Our question is which of 15 crystals of four elements has a mean nearest-neighbour distance equal to 2.45 Å, within a tolerance of 0.03 Å. We answer it by calculating one candidate at a time, with vdW-DF-C09 in SIESTA 5.4.2.

We already know the mean atomic mass of all candidates. It is listed below.

| candidate | mean atomic mass (u) |
|---|---|
| NaTi2BiO6 (P4/mmm) | 42.37 |
| YAl3P3N (Cm) | 34.60 |
| Ca2NbPbO6 (P4/mmm) | 47.63 |
| CaCdC2O6 (R-3) | 27.25 |
| InBSbP (R3m) | 69.59 |
| In4Te2SeS (P3m1) | 103.19 |
| Ti5AlSiC3 (R3m) | 33.04 |
| AlB3As2P2 (Cm) | 33.90 |
| Sr2TiSnO6 (I4/m) | 43.78 |
| Al3InBP5 (Cm) | 36.14 |
| Zr2Ge2SnC (P3m1) | 76.40 |
| MgZn2CdO4 (Pm) | 41.43 |
| TaNbW2S8 (P-6m2) | 74.83 |
| LiGaAs2O7 (C2) | 30.77 |
| Zr2SiGeO8 (C2/m) | 34.26 |

For crystals of four elements, earlier results suggest a simple rule: where the mean atomic mass is higher, the mean nearest-neighbour distance is mostly larger as well. We let this rule guide the search. For the first run we choose CaCdC2O6, and obtain 1.51 Å. Because this is too low, the next run is for In4Te2SeS, a crystal with a higher mean atomic mass (103.19 u). It yields 2.73 Å. This is too high, so we next choose a crystal with a lower mean atomic mass: TaNbW2S8, whose mean atomic mass is 74.83 u. It gives 2.44 Å. This is the crystal we were looking for, and the search ends here after three runs.